Among 13 crystals of four elements, we are looking for one with a band gap of 3.7 eV, within 0.2 eV. We compute the band gap for one crystal after another, using GLLB-SC in GPAW. The crystal structures were relaxed beforehand with r2SCAN, and these calculations start from those structures.

The mean atomic mass is known for each crystal on the list:

| candidate | mean atomic mass (u) |
|---|---|
| Ge2Sb2Te3S2 (Cm) | 92.86 |
| SnPbSeS (Amm2) | 109.24 |
| Mg3HgSe2S2 (Cm) | 61.95 |
| Al2GaInO6 (R3) | 33.45 |
| RbScHf2O6 (Amm2) | 58.34 |
| Sr2IBrCl2 (P-6m2) | 75.49 |
| Mg4SiGeO8 (P3m1) | 23.28 |
| Zn2SiSnO6 (R3) | 37.35 |
| ScGe3H3O6 (R3m) | 27.84 |
| HfTiPb2O6 (P4/mmm) | 73.68 |
| MgGe2SnN4 (Cm) | 43.04 |
| CaTiPb2O6 (P4mm) | 59.83 |
| BaSrTi2O6 (Fm-3m) | 41.67 |

We can use a trend from earlier results: among crystals of four elements, when the mean atomic mass goes up, the band gap mostly goes down. So when the band gap should be smaller, we pick a candidate whose mean atomic mass is higher.

Our first choice is HfTiPb2O6, and we get 3.2 eV. With the value below the target, CaTiPb2O6 is tried next for its lower mean atomic mass of 59.83 u. The result is 1.6 eV. That went the wrong way: CaTiPb2O6 took us away from the target. The mean atomic mass is only a rough guide. With the value below the target, Al2GaInO6 is tried next for its lower mean atomic mass of 33.45 u. The result is 5.7 eV. A straight line through the two latest results crosses the target at a mean atomic mass of about 46.32 u. So we pick MgGe2SnN4, with 43.04 u, and get 2.5 eV. A straight line through the last two results puts the target at a mean atomic mass of about 39.44 u. Of the crystals left, Zn2SiSnO6 comes closest with 37.35 u, and it gives 4.2 eV. If we draw a straight line through the last two points, the target sits near a mean atomic mass of 39.02 u. The nearest remaining candidate is BaSrTi2O6, at 41.67 u, which gives 3.8 eV. This result is close enough to 3.7 eV, which makes it the crystal we were after.